### Which of the crystals that contain platinum has the wanted band gap

Which of 9 crystals that contain platinum has a band gap of 2.903 eV, within 0.070 eV? We calculate the band gap with HSE06@PBE in GPAW, one candidate at a time. We use crystal structures that PBE relaxed beforehand. We start from the mean atomic mass of each candidate, which the table gives:

```
candidate	structure	mean atomic mass (u)
Li2PtH4	I4/mmm	30.43
Rb4PdPtF12	R-3m	48.41
PtS2	Fd-3m	86.40
CaPtB2O6	R-3	35.28
Cs2PtBr6	Fm-3m	104.48
Li2PtP2O7	Imma	31.91
Rb4PdPtC4	C2/m	69.14
PtPbBr6	R-3m	110.21
Na2PtO6	R-3	37.45
```

To choose among the candidates, the search uses what earlier results show for crystals that contain platinum, namely that a higher mean atomic mass mostly comes with a smaller band gap.

The first candidate, Li2PtP2O7, gives 2.572 eV. Too low, so we pick a crystal with a lower mean atomic mass, namely Li2PtH4 at 30.43 u. It yields 2.927 eV. That matches the target of 2.903 eV, and the search stops after two runs.